The task is to pick, from 13 crystals of space group Cm that contain sulfur, the one whose band gap is 1.85 eV within 0.07 eV. We work through the candidates one by one, using GFN1-xTB in tblite. Before these calculations, the crystal structures had been relaxed with a different method, PBE+D3(BJ).

Here is the mean atomic mass of each candidate, known before the search begins.

| candidate | mean atomic mass (u) |
|---|---|
| W4SeS7 | 86.6 |
| W2MoSeS5 | 78.1 |
| WMoSeS3 | 75.8 |
| W3MoSe2S6 | 83.1 |
| ReW2MoS8 | 75.5 |
| Mo4TeSe4S3 | 77.0 |
| WMo3Se4S4 | 76.3 |
| WMo2Se2S4 | 73.5 |
| ReMo3Se2S6 | 68.7 |
| ReMo3Se3S5 | 72.6 |
| Nb2WMoS8 | 60.2 |
| W4Se7S | 110.0 |
| VMo3SeS7 | 53.5 |

Earlier results for crystals of space group Cm that contain sulfur show that those with a higher mean atomic mass mostly have a larger band gap. We can use this to guide our choice.

The first candidate is WMoSeS3, and its band gap comes out as 1.56 eV. Since the value falls short, we look for a higher mean atomic mass. W2MoSeS5 has 78.1 u, and its result is 1.86 eV. This lies within the tolerance, so the search ends with this crystal.